Finding the share of W replaced by Nb at which W3Mo2 (Fmmm) reaches a target lattice parameter c

To determine at which share of W replaced by Nb the lattice parameter c of W3Mo2 (Fmmm) comes to 22.2753 Å (within 0.0050 Å), we performed a series of PBEsol calculations with the unnamed plane-wave code. Runs can be carried out only at 0, 4.76, 8.33 and 16.67 %, with no intermediate settings.

The first run, at 0 %, gives 22.1944 Å. With the first run placed at one end of the range of settings and its result too low, all remaining candidates lie on a single side. Among them, 4.76 % comes next, and it gives 22.2511 Å.

From a straight line through the last two points, the target should lie at roughly 6.8 %. The run at 8.33 %, the nearest setting available, yields 22.2731 Å. This value is within the tolerance, so the search ends after three runs.